Which pressure puts the volume per atom of LaScAl2O6 (P4/mmm) at 9.83 Å³, allowing 0.02 Å³ either way? Runs with PBEsol in Quantum ESPRESSO 7.5 provide the answer. The calculations could be run only at 0, 3, 6 and 9 GPa.

At 0 GPa, the first calculation yields 10.10 Å³.

The value stands too high at this point. Because pressure lowers the volume per atom, the right move is clear. The search goes to 6 GPa. There it finds 9.83 Å³. It lies within the tolerance of the target. No further run is needed.